ZnCdSn2O6 (R3): density controlled by biaxial strain in the (10-10) plane

Calculations with LDA, carried out in VASP 6.6.1, are used to find the biaxial strain in the (10-10) plane that brings the density of ZnCdSn2O6 (R3) to 7.142 g/cm³, within 0.010 g/cm³. The data cover the settings -1.5, -0.75, 0, +0.75 and +1.5 % and no others.

Starting at -0.75 % yields 7.231 g/cm³. So far the result is too high, and stretching a crystal usually lowers its density. The search therefore moves to 0 %, which gives 7.173 g/cm³.

A straight line through the last two runs reaches the target at about +0.40 %. The nearest available setting is +0.75 %, which gives 7.114 g/cm³. Settings 0 % and +0.75 % sit next to each other, and their results enclose 7.142 g/cm³ without either falling within the tolerance. Closest is +0.75 %, giving 7.114 g/cm³. A linear estimate puts the target at about +0.39 %.